We require a crystal, from 9 crystals of space group P3m1, whose effective hole mass is 0.38 mₑ (tolerance 0.03 mₑ). Each candidate is calculated in turn with Quantum ESPRESSO at the PBEsol level.

The minimum direct gap of each candidate is known from earlier calculations and is listed below.

| candidate | minimum direct gap (eV) |
|---|---|
| ZnBeHgTe3 | 0.474 |
| ScAl4GaN6 | 3.053 |
| MgBeCdS3 | 2.051 |
| TiSi2GeO8 | 4.671 |
| Al2InP3 | 1.827 |
| AlB2PN2 | 1.138 |
| CaMg2BiP | 0.610 |
| Al3Ga3As4P2 | 0.991 |
| AlBSbP | 1.140 |

The selection draws on earlier results for crystals of space group P3m1, in which a larger minimum direct gap has mostly been accompanied by a larger effective hole mass.

The first candidate is CaMg2BiP, with an effective hole mass of 0.20 mₑ. Next comes Al3Ga3As4P2, chosen for its larger minimum direct gap of 0.991 eV because the last result was too low, and it yields 0.19 mₑ. Al3Ga3As4P2 departs from the rule of thumb, its result lying further from the target, so the minimum direct gap alone is an imperfect guide. Next comes AlB2PN2, chosen for its larger minimum direct gap of 1.138 eV because the last result was too low, and it yields 0.37 mₑ. This crystal fits the target, and the search stops here.